Finding a target band gap for BaTiO3 (cubic perovskite) by varying the share of Ba replaced by Sr

Our question is simple to state: what share of Ba replaced by Sr brings the band gap of BaTiO3 (cubic perovskite) to 1.94 eV, to within 0.01 eV? Calculations with TPSS in VASP will tell us. The geometry of each crystal comes from an earlier relaxation with LDA, a separate method. Runs are available at 0, 33.3, 66.7 and 100 % and at no other settings.

To begin, we try 100 %. The result is 2.01 eV. The value from the first run, made at the end of the range, is too high. The remaining settings all lie on one side, so 66.7 % comes next. It yields 1.96 eV. Since the last step helped but fell short, the next run is at 33.3 %, further along. It gives 1.93 eV. This result is close enough to the target, so the search stops after three runs. Interpolated between the runs, the setting for exactly 1.94 eV is about 44.4 %.